### Searching over the biaxial strain in the (100) plane for a chosen minimum direct gap of KNbO3 (Amm2)

The question is at which biaxial strain in the (100) plane the minimum direct gap of KNbO3 (Amm2) reaches 2.558 eV, within 0.020 eV. I answered it with calculations using revPBE in ABINIT. The crystal structures had been relaxed with PBEsol before these calculations. Settings other than -2.25, -1.5, -0.75 and 0 % could not be run, so only those values are covered.

First try: 0 %, which gives 2.857 eV. With the first run at the end of the range already too high, the search could only move one way. Running −0.75 % gave 2.703 eV. The last two results, joined by a straight line, hit the target at roughly −1.46 %. So next is −1.5 %, giving 2.548 eV. That matches 2.558 eV within tolerance, so the search is done.